# On the strain along [100] under uniaxial stress at which ZrHfTiN3 (Imm2) attains a set transverse strain

The search concerns ZrHfTiN3 (Imm2): which strain along [100] under uniaxial stress gives a transverse strain of 0.446 %, within 0.040 %? It is carried out with PET-OMAD-S in UPET. Calculations are possible at -1.6, -0.8, +0.8 and +1.6 % and at no other setting.

At −0.8 %, the first result is 0.221 %. The value so far is too low. Since a crystal that is stretched in one direction usually shrinks across it, −1.6 % was run next. It gave 0.450 %.

This is close enough to the target. The search was completed in two runs. By interpolation, the exact target of 0.446 % corresponds to about −1.586 %.